# Screening crystals of space group P2_1 for a wanted band gap

The task is to find, among 10 crystals of space group P2_1, a crystal with a band gap of 6.4 eV, to within 0.2 eV, calculating one candidate at a time with r2SCAN in GPAW. Each candidate's formation energy is already known from earlier calculations, and the table below lists them:

| candidate | formation energy (eV/atom) |
|---|---|
| Ru2SiGe | −0.4483 |
| SiP2C | 0.4607 |
| Mg2SiGeN4 | −1.0223 |
| Pd2Bi2TeSe | −0.3704 |
| MgAlPt2 | −0.9255 |
| LiAgGeS3 | −0.6809 |
| WMoGe2 | 0.0188 |
| AlInAg2Se4 | −0.5448 |
| AlPO4 | −2.7755 |
| SiGeSn2O8 | −2.0214 |

Among earlier results for crystals of space group P2_1, those with a higher formation energy mostly have a smaller band gap, so that is what guides the choice here.

The first candidate is LiAgGeS3, with a band gap of 2.0 eV.

The value is too low. The next choice is therefore AlPO4, which has a lower formation energy of −2.7755 eV/atom, and its result is 6.3 eV.

With that result, close to 6.4 eV, this crystal is the one the search was looking for.